The volume per atom of CdTe (zinc blende) as a function of strain along [001] under uniaxial stress

The question here is which strain along [001] under uniaxial stress gives CdTe (zinc blende) a volume per atom of 35.469 Å³, within 0.010 Å³, and we settled it with rSCAN calculations in VASP. Calculations are available only at 0, +1.2, +2.4 and +3.6 %, so the answer is limited to these settings.

The search began at 0 %, where the value is 35.298 Å³.

The value so far is too low, and since stretching a crystal usually gives it more volume, the next run moved to +2.4 %, which gave 35.467 Å³.

This meets the target: at +2.4 % the value is 35.467 Å³, after two runs in total.